For NaTaN2 (R-3m), which biaxial strain in the (0001) plane brings the mean nearest-neighbour distance to 2.179 Å, give or take 0.002 Å? We find out by running LDA in SIESTA 5.4.2. Calculations can be done at 0, +1.5, +3 and +4.5 % and at no other settings.

Our first calculation is at +3 %, and it gives 2.211 Å. The current value is too high. From physics, stretching a crystal usually moves its atoms apart, so the search moves on to +1.5 %. The result is 2.195 Å. A straight line through the last two runs reaches the target at about 0.0 %. The nearest available setting is 0 %, and it gives 2.180 Å. That meets the target, so we stop after three runs.